For ZnBi (Pbca), the biaxial strain in the (001) plane giving a mean nearest-neighbour distance of 2.702 Å within 0.001 Å is searched for, using PET-MAD-S 1.6 as implemented in UPET 0.3.1. The settings considered here are restricted to 0, +1.5, +3 and +4.5 %.

An initial run is made at 0 % and results in 2.690 Å.

It is known that stretching a crystal usually moves its atoms apart. With the current value too low, the calculation was therefore repeated at +3 %, which yielded 2.711 Å.

A linear estimate from the last two runs places the target near +1.7 %. The closest setting available is +1.5 %, and it yields 2.702 Å.

The result is therefore sufficiently close to the target of 2.702 Å, and no further runs were needed.